Screening crystals that contain yttrium for a target Debye temperature

Using SevenNet-0 in SevenNet, the Debye temperature is calculated for candidates from 17 crystals that contain yttrium in turn until one lies within 20 K of 699 K.

For each candidate, the volume per atom from earlier calculations is given below.

```
candidate,structure,volume per atom (Å³)
Y3InP3N,P4/mmm,21.256
YAlO3,Imma,10.438
YSc4N5,R-3m,12.183
YScSi2O7,C2/c,12.664
YAlO3,cubic perovskite,10.267
YSc4AlInN7,Cm,11.753
YGa3O6,R3,11.108
YAl2Ga2InN6,Cm,13.162
LaY,P3m1,34.880
NaYF4,R-3m,14.422
YFeNiPt3,P-6m2,17.022
Y2SiGeO7,Cm,14.001
YGaN2,R-3m,12.239
La3Y3Nb2O14,Pm,14.435
YTaSiGeO8,I-4,10.626
Y2TiNiO6,P2_1/c,11.485
YSc4N5,Immm,12.199
```

The candidates are crystals that contain yttrium. For such crystals that contain yttrium, earlier results link a larger volume per atom with a lower Debye temperature in most cases. The choice relies on this link. For the first candidate, Y3InP3N, the Debye temperature comes out as 357 K. The value falls short of the target, so the search moves to a smaller volume per atom. YAlO3 (cubic perovskite), at 10.267 Å³, gives 699 K. This crystal is the one that was looked for, and the search ends here.